The question is at which biaxial strain in the (100) plane the density of In2Ge2O7 (C2/m) reaches 5.825 g/cm³, within 0.020 g/cm³. Calculations with r2SCAN in VASP answer it. The permitted settings are -3.6, -2.4, -1.2 and 0 %. Runs at other settings are not possible.

A first calculation at 0 % yields 5.636 g/cm³. The value so far is too low. It is known that stretching a crystal usually lowers its density. The next setting is chosen on the side this points to. That setting is −1.2 %. It gives 5.707 g/cm³. By a linear estimate, the target lies near −3.2 %. The next run uses −3.6 %, which is nearest. It gives 5.863 g/cm³. The runs at −3.6 % and −1.2 % lie on either side of the target. A run at −2.4 %, in between, gives 5.782 g/cm³. The results for −3.6 % and −2.4 % straddle 5.825 g/cm³. The two settings are neighbours, so no setting lies between them. Neither result is close enough. The closest setting is −3.6 %, with a value of 5.863 g/cm³. The target would be reached at about −3.0 % on a straight line.

Every run is listed in the table that follows. The rows keep the order in which the runs were made.

| strain (%) | density (g/cm³) |
|---|---|
| 0 | 5.636 |
| −1.2 | 5.707 |
| −3.6 | 5.863 |
| −2.4 | 5.782 |